Searching crystals of three elements for a crystal of given mean nearest-neighbour distance

I looked for a crystal among 10 crystals of three elements whose mean nearest-neighbour distance is 2.651 Å to within 0.020 Å, computing one at a time with MS1 in VASP.

The table gives the mean atomic mass, known beforehand for all candidates.

<table>
<tr><th>candidate</th><th>mean atomic mass (u)</th></tr>
<tr><td>SrGa2Ag3 (P6/mmm)</td><td>91.8</td></tr>
<tr><td>Ca3SiO (Imma)</td><td>32.9</td></tr>
<tr><td>Mg3ZnTe4 (P-43m)</td><td>81.1</td></tr>
<tr><td>Ga3SbAs2 (I-4m2)</td><td>80.1</td></tr>
<tr><td>TaRh6Mo (P-6m2)</td><td>111.8</td></tr>
<tr><td>CdSiAs2 (I-42d)</td><td>72.6</td></tr>
<tr><td>BeCd3S4 (I-42m)</td><td>59.3</td></tr>
<tr><td>Sc3GaN4 (Cmmm)</td><td>32.6</td></tr>
<tr><td>GePbAs2 (I-42d)</td><td>107.4</td></tr>
<tr><td>BaZnO2 (Cmcm)</td><td>58.7</td></tr>
</table>

Earlier results for crystals of three elements show that a higher mean atomic mass mostly goes with a larger mean nearest-neighbour distance, which guides the choice here.

First up: Mg3ZnTe4, giving 2.726 Å.

Above the target. A lower mean atomic mass is tried with BeCd3S4 (59.3 u), which gives 2.293 Å.

A linear estimate from the last two points gives a mean atomic mass of about 77.3 u. Ga3SbAs2 (80.1 u) is nearest and gives 2.510 Å.

Result: nothing found. To reach 2.651 Å, the crystal would need a mean atomic mass in the range 80.1 u to 81.1 u, judging by the runs so far and the search rule. None of the candidates not yet tried lies there. The closest was Mg3ZnTe4, with 2.726 Å.